Finding a wanted formation energy within crystals that contain gallium

The target was a formation energy of -0.37 eV/atom, within 0.08 eV/atom, among 12 crystals that contain gallium. Calculations used PBEsol in VASP 6.6.1, one candidate at a time. Known values of the mean atomic mass for the candidates were as follows.

```
candidate          mean atomic mass (u)
TaGaO4 (C2/m)                     52.44
AlGaCu2Se2S2 (C2)                 55.73
AlGaIn2As4 (P3m1)                 78.25
ScGaIn2Sb4 (P3m1)                103.92
GaInHgTe4 (Ama2)                 127.93
Ga5Sb2P3 (R3m)                    68.51
GaTlCu2S4 (I-42m)                 66.18
AlGaIn2O6 (Pm)                    42.23
GaInN2 (P-6m2)                    53.14
AlGa2As2P (Cm)                    57.87
Ga2InSb3 (P6_3mc)                103.26
GaInTe2H2 (Pmm2)                  73.63
```

The search drew on earlier results for crystals that contain gallium, in which a higher mean atomic mass mostly coincided with a higher formation energy. The first candidate was GaInTe2H2, with a calculated formation energy of 0.13 eV/atom. The result lay above the target. The next candidate, AlGa2As2P, had a lower mean atomic mass (57.87 u) and gave -0.38 eV/atom. This was the crystal sought, and the search for -0.37 eV/atom ended after two runs.